Using MACE-MPA-0+D3(BJ) in MACE, I searched 13 crystals that contain niobium for a volume per atom of 26.69 Å³, within 0.20 Å³, one calculation at a time. Here is the mean atomic mass of each candidate, known in advance:

```
candidate   structure  mean atomic mass (u)
KNbSe3            R3m                    74
NbAsO4            P-1                    39
Sr2NbBiO6        I4/m                    57
TaNbO5             P1                    51
TaNbO5         P2_1/m                    51
LiNbO3         Pna2_1                    30
KLiTaNbO6          R3                    42
NaNbO3         P4/mbm                    33
NbPO5            Pnma                    29
ScNbPb2O6        Pmm2                    65
NbCu3O4         P-43m                    43
NbAsO5         P4/nmm                    35
Na3TaNb2O9       Amm2                    39
```

Earlier results for crystals that contain niobium show that those with a higher mean atomic mass mostly have a larger volume per atom, and I used this to guide my choice. The search opens with NbPO5, whose volume per atom turns out to be 15.08 Å³. The result is below the target, so I picked KNbSe3, whose mean atomic mass is higher at 74 u. It gives 26.60 Å³. With this, the search is over: this crystal is the one I was after.